Ge2Sn2Te3Se (Pm): setting the volume per atom by biaxial strain in the (001) plane

Target: a volume per atom of 29.42 Å³ for Ge2Sn2Te3Se (Pm), within 0.04 Å³. The setting varied is biaxial strain in the (001) plane, and each run uses rev-vdW-DF2 in VASP. The available settings are limited to -0.5, 0, +0.5 and +1 %.

Starting at +0.5 % gives 29.18 Å³. The value so far is too low. Since stretching a crystal usually gives it more volume, the next setting is +1 %, which gives 29.41 Å³. That is close enough to 29.42 Å³, and the search finishes here.